At which biaxial strain in the (0001) plane would the isotopically pure lattice thermal conductivity at 300 K of SiO2 (P3_121) come to 7.2 W/(m K), within 0.1 W/(m K)? We answered this with PET-OMat-S+D3(BJ) runs in UPET 0.3.1. Only the settings -0.5, 0, +0.5 and +1 % were accessible to the calculations.

The first run, at 0 %, gave 8.2 W/(m K). The value was above the target, and the direction was not yet known, so we tried -0.5 % next. This gave 8.6 W/(m K). From a straight line through the last two points, the target lay at about +1.25 %. The run at +1 %, the nearest setting, gave 7.2 W/(m K). This met the target of 7.2 W/(m K) within the tolerance after three runs in total.